We look for a crystal with a longitudinal speed of sound of 6.6 km/s within 0.1 km/s among 10 crystals that contain tantalum. Each candidate gets its own PET-OMAD-S calculation in UPET 0.3.1. From earlier calculations we already know the mean nearest-neighbour distance of every candidate. The table collects these values.

| candidate | structure | mean nearest-neighbour distance (Å) |
|---|---|---|
| ZrTaN2 | Pmma | 2.225 |
| Ti2Ta2VC5 | R-3m | 2.151 |
| TaNb3Bi2P2 | Pmm2 | 2.638 |
| TaNb2W3C5 | Cm | 2.160 |
| TaNbCN | P31m | 2.230 |
| ZrTaGe2 | Pmmm | 2.674 |
| Ta3Pt | Pm-3n | 2.641 |
| TaGe | rock salt | 2.598 |
| TaRuWMo | F-43m | 2.717 |
| TaNb2C3 | I4/mmm | 2.210 |

To choose candidates, we use a trend from earlier results: among crystals that contain tantalum, a larger mean nearest-neighbour distance mostly comes with a lower longitudinal speed of sound.

First we compute ZrTaGe2 and find a longitudinal speed of sound of 4.7 km/s. That is too low, so we take a crystal with a smaller mean nearest-neighbour distance: TaNbCN, with 2.230 Å. It gives 6.6 km/s. The result satisfies the target 6.6 km/s, so the search ends here. It takes two runs.